Calculations with r2SCAN in the unnamed plane-wave code are used to locate the share of Pt replaced by Pd at which PtSi2 (Pnnm) has a lattice parameter c of 2.8065 Å, within 0.0020 Å. Calculations are available only at 0, 25, 50, 75 and 100 %.

The search starts at 100 %, where the result is 2.7694 Å. A value that is too low at the extreme setting of the range leaves only one direction open. The search continued with 50 % and obtained 2.8002 Å. The last step went in the right direction but not far enough, so the next run is made further on, at 0 %. It gives 2.8160 Å. A straight line through the last two runs reaches the target at about 30 %. The nearest available setting is 25 %, which gives 2.8064 Å. With this result inside the tolerance, the search is complete.